At which biaxial strain in the (0001) plane does the volume per atom of CaLiGa (P-6m2) reach 22.97 Å³, within 0.04 Å³? We answer this with calculations using r2SCAN in the unnamed plane-wave code. Only a fixed set of settings is available. These are -2.4, -1.6, -0.8 and 0 %.

A first run at 0 % gives 23.27 Å³. So far the result is too high. Since stretching a crystal usually gives it more volume, we move to -0.8 %. The result is 22.99 Å³. The tolerance is met. The search took two runs in total.